We search 13 crystals that contain titanium for a formation energy of -2.66 eV/atom, within 0.10 eV/atom, calculating one candidate at a time with LDA in VASP 6.6.1.

Earlier calculations already give the volume per atom of each candidate, so we list them here.

| candidate | structure | volume per atom (Å³) |
|---|---|---|
| TiNbMo2 | F-43m | 15.47 |
| ZrTi2Pb3O9 | Cmmm | 12.52 |
| TiMo3 | Immm | 15.00 |
| Ti2SnPbO6 | P4/mmm | 11.66 |
| TiVPb2O6 | P4/mmm | 11.44 |
| ZrTiO4 | I-4m2 | 12.51 |
| BaSrZrTiO6 | Pmm2 | 13.11 |
| TiTaC2 | P4/mmm | 10.32 |
| SrTiO3 | cubic perovskite | 11.52 |
| Hf3TiO8 | Amm2 | 10.26 |
| TiTaSi4 | Pmma | 14.10 |
| LaTiSi | I4_1md | 22.54 |
| ZrTiW2Si4 | Pmm2 | 15.17 |

Among crystals that contain titanium, a larger volume per atom mostly goes with a higher formation energy, judging by earlier results. That guides our choice here.

Our first calculation, for Hf3TiO8, gives a formation energy of -3.80 eV/atom. Too low. We move to a larger volume per atom and take ZrTi2Pb3O9, whose volume per atom is 12.52 Å³. It gives -2.71 eV/atom. This crystal meets -2.66 eV/atom, and we need to look no further.